## Films with (11-20) faces with a given electron affinity

The electron affinity of 16 films with (11-20) faces is calculated one by one with PBE in the unnamed code until one comes to 3.931 eV within 0.100 eV.

For each candidate, the band gap is known from earlier calculations:

| candidate | crystal structure | film | band gap (eV) |
|---|---|---|---|
| InCuO2(11-20) | R-3m | 5.0 Å | 0.3 |
| AlGaIn2N4(11-20) | P3m1 | 5.1 Å | 0.6 |
| MgBe3O4(11-20) | P3m1 | 7.2 Å | 3.9 |
| RbLuSO(11-20) | R3m | 5.5 Å | 2.0 |
| AlIn4Sb3As2(11-20) | R3m | 9.0 Å | 0.8 |
| AlBPN(11-20) | P3m1 | 6.3 Å | 1.9 |
| Al3SbAs2(11-20) | P3m1 | 10.3 Å | 0.6 |
| InBPN(11-20) | P3m1 | 5.1 Å | 0.4 |
| InN(11-20) | wurtzite | 7.2 Å | 0.5 |
| Al2CS(11-20) | R3m | 6.9 Å | 1.1 |
| K2PtC2(11-20) | P-3m1 | 7.8 Å | 0.4 |
| Sn2SeS(11-20) | R-3m | 4.2 Å | 1.3 |
| Si5Sn(11-20) | P3m1 | 4.0 Å, H-capped | 2.1 |
| Zn2SeS(11-20) | P3m1 | 4.0 Å | 2.8 |
| LaAgO2(11-20) | P6_3/mmc | 5.8 Å | 2.1 |
| MgZn2Te3(11-20) | P3m1 | 8.9 Å | 1.9 |

In earlier results for films with (11-20) faces, those whose band gap is larger mostly have a smaller electron affinity. The selection follows this rule, restricted to films with (11-20) faces.

The first candidate is Sn2SeS(11-20), with an electron affinity of 3.528 eV. Too low: the search moves to a smaller band gap, choosing AlIn4Sb3As2(11-20) (0.8 eV). The result is 3.972 eV. With this result the crystal meets the target of 3.931 eV, after two runs in all.